Maximum atomic spin moment search among films that contain platinum

Candidates: 12 films that contain platinum. Target maximum atomic spin moment 3.101 μB ± 0.090 μB. One calculation per candidate, PBE, Quantum ESPRESSO 7.5. Candidates with their density of states near the Fermi level, as calculated before:

| candidate | crystal structure | film | DOS within 0.2 eV of the Fermi level (states/eV per atom) |
|---|---|---|---|
| Fe3Ni3Pt2(111) | – | 9 Å, Ni at the surface | 0.980 |
| FeNi3Pt2(110) | – | 12 Å, Fe at the surface | 1.272 |
| Fe3Ni2Pt(100) | Cmmm | 7.3 Å | 1.097 |
| Co2Pt5Mo3(100) | – | 11 Å, Co at the surface | 1.061 |
| Ni3Pt2(100) | C2/m | 7.5 Å | 1.658 |
| NiPdPt2(110) | Pmmm | 8.9 Å | 1.691 |
| Fe3Pt(111) | – | 9 Å, Fe at the surface | 1.201 |
| CoPt(11-20) | R-3m | 6.8 Å | 1.313 |
| Ni2Pt(010) | P2_1/m | 6.7 Å | 1.679 |
| Ni3AuPt(100) | – | 8 Å, Au at the surface | 1.584 |
| CoNi3PtRu(100) | – | 13 Å, Ru at the surface | 1.367 |
| NiPt(10-10) | R-3m | 4.7 Å | 1.649 |

Previous results for films that contain platinum: higher density of states near the Fermi level, mostly smaller maximum atomic spin moment. Used to order the candidates. Began with Ni2Pt(010), which gives 0.901 μB. To bring the result up, Fe3Ni2Pt(100) is calculated next, with a lower density of states near the Fermi level of 1.097 states/eV per atom. It gives 3.076 μB. This crystal fits. No further candidates checked.